The aim is to find the pressure at which the mean nearest-neighbour distance of CdHgTeS (P4/mmm) reaches 2.835 Å, to within 0.003 Å. This is answered with PBEsol calculations in Quantum ESPRESSO. Only the settings 0, 1.5, 3 and 4.5 GPa are available for these runs.

The search begins at 0 GPa, where the value is 2.859 Å. The value so far is too high. Since pressure usually brings the atoms closer together, the next setting lies on the side this indicates, and 1.5 GPa gives 2.842 Å.

Continuing in the same direction, since the last step did not go far enough, a run at 3 GPa gives 2.826 Å. Between the adjacent settings 1.5 GPa and 3 GPa the result crosses 2.835 Å, but neither result is within tolerance, so no available setting qualifies. The closest is 1.5 GPa (2.842 Å). Interpolating linearly between them gives an estimate of about 2.2 GPa.